# Which of the crystals that contain molybdenum meets a target maximum zone-centre phonon frequency without LO shift

We look for the crystal among 11 crystals that contain molybdenum whose maximum zone-centre phonon frequency without LO shift is 722.1 cm⁻¹, within 10.0 cm⁻¹, and calculate the maximum zone-centre phonon frequency without LO shift of one candidate at a time with optB88-vdW in SIESTA 5.4.2. We already know the mean atomic mass of every candidate and list it below.

\begin{tabular}{lrr}
\hline
candidate & structure & mean atomic mass (u) \\
\hline
MoN & NiAs type & 55.0 \\
MoSeS & P3m1 & 69.0 \\
WMoSe4 & P-6m2 & 99.3 \\
WMoTe4 & P-6m2 & 131.7 \\
WMoN2 & P-3m1 & 77.0 \\
BaMo2As2 & I4/mmm & 95.8 \\
NiMo & CsCl type & 77.3 \\
NbMo & CsCl type & 94.4 \\
WMoS4 & P-6m2 & 68.0 \\
VMo & CsCl type & 73.4 \\
WMoO4 & P-6m2 & 57.3 \\
\hline
\end{tabular}

Among crystals that contain molybdenum, a higher mean atomic mass mostly goes with a lower maximum zone-centre phonon frequency without LO shift, as earlier results show. The search uses this to pick candidates. For the first candidate, WMoSe4, the calculation gives 333.8 cm⁻¹. That is too low, so the next candidate has a lower mean atomic mass: WMoO4, at 57.3 u. It gives 717.4 cm⁻¹. With this result, the search has found the crystal it looks for.